## Which pressure gives SrF2 (fluorite) the change in volume per atom we want

Here's the question. At what pressure does the change in volume per atom of SrF2 (fluorite) reach -7.746 %, within 0.400 %? We answer it with PET-MAD-S 1.6 calculations in UPET 0.3.1. We can't pick any setting we like. We can run at 2, 4, 6 and 8 GPa, and only there.

Start with 4 GPa. It comes out at -4.788 %.

We're above the target. Which way to move? One run can't say. So we try 8 GPa, and get -8.622 %.

So the target lies between the results at 4 GPa and 8 GPa. We pick 6 GPa, which sits between them. It gives -6.804 %.

We cannot meet the target of -7.746 % with any setting. The two neighbours 6 GPa and 8 GPa bracket it. Each one misses. The closer one is 8 GPa, at -8.622 %. Straight-line interpolation gives about 7.0 GPa.